The question is which of 11 crystals of space group Amm2 that contain phosphorus has a formation energy of −0.456 eV/atom, within 0.030 eV/atom. The formation energy was calculated for one candidate at a time, with PBEsol in GPAW.

From earlier calculations, the volume per atom is already available for all candidates:

```
candidate    volume per atom (Å³)
V2AsP                        13.9
TaWMoP3                      14.7
TaRe2WP4                     14.3
TaNbMoP3                     15.1
Al2In2SbP3                   24.8
Al8Sb6AsP                    27.1
ZnCd5BiAsP2                  24.4
Ta3W3B2P2                    13.2
Li4SiPbP4                    18.4
Ga3InAsP3                    22.3
ZnCu5BiAsP2                  15.8
```

As a guide, earlier results for crystals of space group Amm2 that contain phosphorus suggest that a larger volume per atom usually goes with a higher formation energy, and candidates are chosen on that basis. Starting with Ga3InAsP3, the result is −0.315 eV/atom. The value is too high. Moving to a smaller volume per atom, the next candidate was Li4SiPbP4, with 18.4 Å³, and it gave −0.141 eV/atom. The rule of thumb failed for Li4SiPbP4, whose result lies further from the target. Clearly the volume per atom is not the only influence. Since the result is above the target, I chose a crystal with a smaller volume per atom, namely V2AsP (13.9 Å³), which gave −0.705 eV/atom. A linear estimate from the last two results points to a volume per atom near 15.9 Å³. The closest remaining candidate is ZnCu5BiAsP2, at 15.8 Å³, which gives 0.136 eV/atom. That is too high, so the next candidate should have a smaller volume per atom: TaRe2WP4, at 14.3 Å³. It gave −0.469 eV/atom. This crystal is accordingly the one that was being looked for, and no further candidates need to be examined.